The aim is to find which of 12 crystals of space group P3m1 has a minimum direct gap of 0.8 eV, within 0.1 eV. The minimum direct gap is calculated for one candidate at a time with LDA in CP2K 2026.2.

The table below lists the volume per atom of each candidate as obtained in earlier calculations.

<table>
<tr><th>candidate</th><th>volume per atom (Å³)</th></tr>
<tr><td>ScGaN2</td><td>12.50</td></tr>
<tr><td>ScInN2</td><td>14.18</td></tr>
<tr><td>Ga2BAs3</td><td>19.17</td></tr>
<tr><td>ScAlB2N4</td><td>8.74</td></tr>
<tr><td>Zn2CdHgS4</td><td>21.47</td></tr>
<tr><td>MgCd2S3</td><td>23.75</td></tr>
<tr><td>SbTeI</td><td>34.46</td></tr>
<tr><td>AlGa3P4</td><td>19.79</td></tr>
<tr><td>ScSbTe3</td><td>33.68</td></tr>
<tr><td>ScAlN2</td><td>11.91</td></tr>
<tr><td>MgZn3Te4</td><td>28.66</td></tr>
<tr><td>Zn2HgSeS2</td><td>21.66</td></tr>
</table>

Among crystals of space group P3m1, earlier calculations indicate that those with a larger volume per atom generally have a smaller minimum direct gap, and the selection was made on this basis.

The search begins with MgZn3Te4, which gives 1.4 eV. Since the result is too high, SbTeI is chosen next for its larger volume per atom of 34.46 Å³. Its calculated value is 0.8 eV. Its value lies within the tolerance, and it is thus the crystal sought.